Which of 11 crystals that contain silver has an effective electron mass of 0.75 mₑ, within 0.03 mₑ? To find out, we run PBE calculations in GPAW 26.7.0, one candidate per run. The table below lists the band gap of each candidate, known from earlier calculations.

| candidate | band gap (eV) |
|---|---|
| Cs4AgF5 (C2/m) | 3.343 |
| Al5AgS8 (F-43m) | 1.261 |
| K4AgAuAs2 (C2/m) | 1.113 |
| NaAgGeS3 (P2_1) | 1.278 |
| Ag2GeS3 (Cmc2_1) | 0.374 |
| ZrCuAgS3 (Cmcm) | 0.536 |
| NaLi4Ag3Se4 (P-43m) | 0.730 |
| RbAg3O2 (P-3m1) | 1.287 |
| RbAgCl2 (P-3m1) | 2.516 |
| NaAgTe (P4/nmm) | 0.414 |
| RbAgI2 (P-3m1) | 2.149 |

We can lean on earlier results here. For crystals that contain silver, a larger band gap mostly comes with a larger effective electron mass. The search opens with Al5AgS8, with an effective electron mass of 0.21 mₑ. The result lies below the target. The next candidate therefore has a larger band gap, namely RbAgCl2 at 2.516 eV, and gives 0.38 mₑ. Below the target. Next is Cs4AgF5, whose band gap is larger at 3.343 eV, giving 0.76 mₑ. Here we have it: this crystal is the one we wanted.